At which biaxial strain in the (010) plane does the volume per atom of NbVN2 (Pmma) reach 9.82 Å³? A deviation of 0.01 Å³ is allowed. The runs use MACE-MPA-0 in MACE. The settings at which a calculation may be performed are restricted to 0, +0.5, +1 and +1.5 %.

At 0 %, the first run yields 9.76 Å³. So far the result was too low. It is known that stretching a crystal usually gives it more volume. That pointed to +1 % as the next setting. The run gave 9.89 Å³. Draw a straight line through the last two results. It meets the target near +0.46 %. The closest setting is +0.5 %, which gives 9.82 Å³. This is within the tolerance. The search ends here.